We look for the strain along [0001] under uniaxial stress at which W3MoB8 (P3m1) has a uniaxial stress of 4.359 GPa, within 0.800 GPa, and run MACE-MPA-0 calculations in MACE 0.3.16 to find it. The workflow accepts only -1.6, -0.8, +0.8 and +1.6 % as settings, so the answer has to come from this list.

We start at -0.8 % and get -3.999 GPa. The current value is too low. Physics tells us that more stretching needs more tensile stress. On that basis we pick +1.6 % next and get 7.516 GPa. From the last two runs, a linear estimate gives about +0.94 %. The nearest setting we can use is +0.8 %, and it gives 3.849 GPa. This lies within the tolerance, so the search stops here after three runs.